For 11 crystals that contain calcium, the formation energy is calculated successively with PBE in GPAW until one is found with a value of -3.682 eV/atom, within 0.100 eV/atom.

Earlier calculations provide the mean nearest-neighbour distance of each candidate, as listed in the following table.

```
candidate,structure,mean nearest-neighbour distance (Å)
CaMgF4,Cmcm,2.063
Ca3Ag3As2P,P-62m,2.823
CaMg2,P6_3/mmc,3.250
Ca2InAgO4,P4/mmm,2.174
Ca4TeCI2,C2/m,2.798
SrCa2MgPb2,Pmn2_1,3.105
NaCaLaI6,P312,3.191
SrCaCu2O4,P4/mmm,2.117
SrCaRe2Bi4,P4mm,3.014
Ca2BiBr,P-6m2,3.206
BaCaCl2F2,R-3m,2.749
```

The choice of candidates rests on earlier findings for crystals that contain calcium, according to which their mean nearest-neighbour distances and formation energies mostly increase together.

For SrCaRe2Bi4, the first candidate, the formation energy is found to be 0.099 eV/atom. Because this value is above the target, the next calculation concerns CaMgF4, whose mean nearest-neighbour distance is smaller, at 2.063 Å. It returns -3.614 eV/atom. Accordingly, this is the crystal sought, and no further candidates need to be examined.